Search among crystals that contain lead for a target Young's modulus

To identify which of 13 crystals that contain lead had a Young's modulus of 115.8 GPa within 10.0 GPa, the candidates were calculated individually with GFN1-xTB in tblite 0.8.0. For each candidate, the mean nearest-neighbour distance obtained in earlier calculations is listed in the table that follows.

```
candidate   structure  mean nearest-neighbour distance (Å)
Si2PbN4            Cc                               1.7981
Ge7Pb           I-42m                               2.5331
Si5PbN8          R-3m                               1.8742
Si5Ge3PbC3       P3m1                               2.1167
Ge15Pb           P3m1                               2.5210
Ge5Sn4Pb          R3m                               2.5959
Ge4Sn3Pb         Amm2                               2.6551
Ru3PbO8          Cmmm                               1.9513
ZnPb3Te3Se     P4/mmm                               2.9952
Si4GePbN8         R3m                               1.9024
Si5Ge4PbC2         Cm                               2.1666
HfSi4PbN8          P1                               1.7941
Mo6PbSe4S4        P-1                               2.6005
```

Among crystals that contain lead, a larger mean nearest-neighbour distance had been found mostly to go with a lower Young's modulus in earlier results. The search made use of this trend.

1. Si4GePbN8 was calculated first, and its Young's modulus was found to be 345.4 GPa.
2. Being too high, the result led to the choice of Mo6PbSe4S4, a crystal with a larger mean nearest-neighbour distance of 2.6005 Å, which yielded 72.3 GPa.
3. By a linear estimate from the two latest results, the target corresponds to a mean nearest-neighbour distance of about 2.4893 Å. The closest remaining candidate, Ge15Pb at 2.5210 Å, yielded 70.8 GPa.
4. Contrary to the rule of thumb, the calculation for Ge15Pb led away from the target. The mean nearest-neighbour distance was therefore not a complete guide. As the value fell short of the target, the next candidate was Si5Ge4PbC2, whose mean nearest-neighbour distance was smaller at 2.1666 Å. The result was 114.9 GPa.

This crystal matched the target of 115.8 GPa, and the search ended after four runs.